Finding the biaxial strain in the (100) plane that gives Zn2SiGeN4 (P2_1) a chosen mean nearest-neighbour distance

Calculations with PBE in VASP are used to answer one question: at which biaxial strain in the (100) plane does Zn2SiGeN4 (P2_1) reach a mean nearest-neighbour distance of 1.885 Å, within 0.001 Å? Only a fixed set of settings can be run: 0, +1.5, +3 and +4.5 %.

We start at 0 %. The result is 1.857 Å.
Here the result is too low. Since stretching a crystal usually moves its atoms apart, we can tell where to look rather than guess. The next run uses +3 %, and it yields 1.876 Å.
A straight line through the last two runs reaches the target at about +4.4 %. The nearest available setting is +4.5 %, which gives 1.884 Å.
At +4.5 % we obtain 1.884 Å, and the target is met. In total the search took three runs.